Locating the biaxial strain in the (001) plane at which Cd4SeS3 (Pmm2) reaches a target volume per atom

Search over biaxial strain in the (001) plane for Cd4SeS3 (Pmm2). Goal: volume per atom 25.51 Å³ ± 0.01 Å³. Each run uses PBEsol in VASP 6.6.1. Runs are available only at -0.8, 0, +0.8 and +1.6 %.

First run, at 0 %: 25.62 Å³.

Stretching a crystal usually gives it more volume. With the value too high, the next run uses −0.8 % and gives 25.51 Å³.

This meets the target of 25.51 Å³ within tolerance, so no further runs are needed.